## A search of crystals of two elements for a given Young's modulus

We seek, among 11 crystals of two elements, a crystal whose Young's modulus is 228.77 GPa to within 10.00 GPa. Each candidate is calculated in turn using MACE-MPA-0 in MACE. From earlier calculations, the candidates have the following volume per atom:

| candidate | volume per atom (Å³) |
|---|---|
| Ba2Mg (I4/mcm) | 50.416 |
| Ni3Pd (Cmmm) | 12.181 |
| La3Sn (Cu3Au type) | 32.095 |
| HfC (rock salt) | 12.573 |
| In3Sn (I4/mmm) | 27.309 |
| Co3Tc (Cu3Au type) | 11.555 |
| GdS (rock salt) | 22.188 |
| NbS (I4_1md) | 15.523 |
| Ag3Pd (Cu3Au type) | 17.241 |
| Ni3Ir (Pmm2) | 11.963 |
| Ac3La (Cu3Au type) | 43.266 |

Among crystals of two elements, a larger volume per atom mostly goes with a lower Young's modulus, according to earlier results. The search uses this rule.

For La3Sn, the first candidate, the calculation gives 58.54 GPa. The result is below target, so a smaller volume per atom is called for. Ag3Pd has 17.241 Å³ and comes out at 97.22 GPa. The result falls short of the target. We therefore choose Co3Tc, whose volume per atom is smaller (11.555 Å³), and obtain 285.14 GPa. A linear estimate based on the last two runs points to a volume per atom of about 13.261 Å³. HfC, at 12.573 Å³, is the nearest remaining choice and gives 496.90 GPa. The result for HfC moved away from the target, against the rule of thumb. The volume per atom is therefore not the only factor. The search continues. Since the result exceeds the target, NbS follows, its volume per atom being larger at 15.523 Å³. The result is 238.61 GPa. The condition is satisfied, and the search is complete after five runs.